Which pressure gives Mg2Zn3O5 (R3m) the right lattice parameter c

Here we're looking for the pressure that gives Mg2Zn3O5 (R3m) a lattice parameter c of 39.246 Å, within 0.040 Å. The calculations are done with SevenNet-0 in SevenNet 0.13.0. Keep in mind that the choices are 0, 2, 4, 6 and 8 GPa. We can't do a run at any other setting.

First try: 0 GPa, which gives 39.874 Å. We know that pressure usually shortens the lattice parameters. With the current value too high, the sensible next step is 4 GPa, and that gives 39.463 Å.

A straight line through the last two runs hits the target at about 6.1 GPa. The nearest setting we can use is 6 GPa, which gives 39.274 Å. This is close enough to 39.246 Å, within the tolerance, so the search is done after three runs.